### Tuning the mean nearest-neighbour distance of Ti2SiGeO8 (Imm2) by biaxial strain in the (001) plane

The aim is to find the biaxial strain in the (001) plane that gives Ti2SiGeO8 (Imm2) a mean nearest-neighbour distance of 1.825 Å, to within 0.001 Å. Runs with r2SCAN in GPAW settle the question. Runs are available only at the following settings: -3, -2, -1 and 0 %.

At 0 %, the starting point, the result is 1.841 Å. At this point the value is too high. We know that stretching a crystal usually moves its atoms apart. Following that, the next choice is -2 %, and the result is 1.825 Å. That falls within the tolerance, which completes the search in two runs.